### Finding a crystal with a set surface energy among films that contain cadmium

This search covers 12 films that contain cadmium. It looks for a surface energy of 0.69 J/m², within 0.02 J/m². Each run is a SevenNet-0 calculation in SevenNet for a single candidate.

The following table gives the mean nearest-neighbour distance of the candidates. These values come from earlier calculations.

| candidate | crystal structure | film | mean nearest-neighbour distance (Å) |
|---|---|---|---|
| Cd5TeSe2S2(100) | I-4m2 | 8.6 Å | 2.5878 |
| Mg3Zn2CdO6(10-10) | P31m | 10.0 Å | 1.9674 |
| ZnCdSe2(010) | Cm | 8.3 Å | 2.4981 |
| Mg2Cd3Te5(11-20) | R3m | 4.6 Å | 2.7686 |
| ZnCdO2(010) | Pmc2_1 | 12.0 Å | 2.0303 |
| In4CdSb4S(11-20) | R3m | 4.5 Å | 2.7100 |
| MgCd2S3(11-20) | P3m1 | 4.1 Å | 2.4362 |
| MgCdTeS(11-20) | R3m | 6.5 Å | 2.5230 |
| CdHgS2(110) | Pmn2_1 | 14.6 Å | 2.5181 |
| ZnCd2HgO4(11-20) | P3m1 | 3.5 Å | 2.0608 |
| MgCdSeS(11-20) | P3m1 | 8.4 Å | 2.4941 |
| Cd5Te4S(11-20) | R3m | 4.5 Å | 2.6916 |

For films that contain cadmium, earlier results link the mean nearest-neighbour distance to the surface energy. A larger mean nearest-neighbour distance mostly means a lower surface energy. Candidates are chosen accordingly.

1. MgCd2S3(11-20) is calculated first. It gives 0.35 J/m².
2. Since the value is too low, ZnCd2HgO4(11-20) follows. Its mean nearest-neighbour distance of 2.0608 Å is smaller. The calculation gives 0.31 J/m².
3. Against expectation, ZnCd2HgO4(11-20) moved the result away from the target. The mean nearest-neighbour distance does not explain everything. Since the value is too low, Mg3Zn2CdO6(10-10) follows. Its mean nearest-neighbour distance of 1.9674 Å is smaller. The calculation gives 1.07 J/m².
4. The target should lie near a mean nearest-neighbour distance of 2.0141 Å, by a straight line through the last two results. ZnCdO2(010) has 2.0303 Å, the nearest value left. The calculation gives 0.69 J/m².

The condition is fulfilled by this crystal. No further candidates are examined.